Here we search for the pressure at which the mean nearest-neighbour distance of La2ScGaO6 (Fm-3m) equals 2.0810 Å to within 0.0030 Å, using MACE-MPA-0 in MACE. We can only run the calculation at 0, 5, 10, 15 and 20 GPa.

To begin with, we calculate at 0 GPa and get 2.1320 Å. With the value too high at this point, the physics helps: pressure usually brings the atoms closer together. Following that, the next setting is 5 GPa, which gave 2.1127 Å.

Drawing a straight line through the last two results puts the target at about 13.2 GPa. We run at 15 GPa, the closest setting available, and get 2.0803 Å. That is inside the tolerance for a target of 2.0810 Å, so we stop after three runs.